Finding a crystal with the wanted ionisation energy among films with (11-20) faces

Which of these 14 films with (11-20) faces reaches an ionisation energy of 4.95 eV, within 0.06 eV? We find out by running PBEsol in GPAW on one candidate after another.

The table lists the band gap of each candidate, as known from earlier calculations.

```
candidate	crystal structure	film	band gap (eV)
MgZnSe2(11-20)	P3m1	10.2 Å	2.27
CaSb2O6(11-20)	P-31m	5.3 Å	1.87
Mg3P2(11-20)	P-3m1	6.2 Å	0.67
AlGaInAs3(11-20)	P3m1	8.2 Å	1.05
GaAlSb2(11-20)	R3m	10.9 Å	0.45
In2CS(11-20)	R3m	7.6 Å	0.59
AlBN2(11-20)	–	9 Å, Al at the surface	2.74
Si(11-20)	P6_3/mmc	7.6 Å, H-capped	1.59
NaSbTe2(11-20)	R-3m	10.9 Å	0.54
SrCd2SbP(11-20)	–	9 Å, P at the surface	0.51
InAlSb2(11-20)	R3m	11.2 Å	0.53
ZnGeAs2(11-20)	R3m	4.0 Å	0.99
GaAuTeSe(11-20)	R3m	8.6 Å	0.87
ZnSnN2(11-20)	P3m1	5.1 Å	0.29
```

The choice is guided by earlier results for films with (11-20) faces, in which those with a larger band gap mostly have a higher ionisation energy. The first candidate, ZnGeAs2(11-20), comes out at 5.37 eV. Too high, so we move to a smaller band gap and try In2CS(11-20) (0.59 eV), which gives 4.98 eV. This crystal meets the target, and we stop after two runs.